We want the biaxial strain in the (0001) plane at which the in-plane stress of Zr2CN (R-3m) comes to 3.317 GPa, give or take 0.800 GPa. Calculations with PBEsol in VASP should tell us. For this study, runs are limited to -1.5, -0.75, +0.75 and +1.5 %, with nothing in between.

At +1.5 %, the first result is 7.358 GPa.

So far the result is too high. We know that more stretching needs more tensile stress, so that points to +0.75 % as the next setting. It gives 3.784 GPa. Close enough to the target of 3.317 GPa, so we are done after two runs.